Tuning the minimum direct gap of Si3Ge2 (R3m) by biaxial strain in the (0001) plane

Calculations with PBEsol in VASP 6.6.1 are used to find the biaxial strain in the (0001) plane at which Si3Ge2 (R3m) attains a minimum direct gap of 0.465 eV, to within 0.030 eV. Runs can be carried out at 0, +1, +2 and +3 %, and at no other setting.

The search begins at 0 %, where the result is 0.851 eV.

The value from the first run, made at the end of the available range, is too high. The search accordingly moves to the settings that remain on one side, beginning with +2 %, which gives 0.456 eV.

This satisfies the tolerance, which concludes the search.

The runs, interpolated, indicate that 0.465 eV is met exactly at about +1.95 %.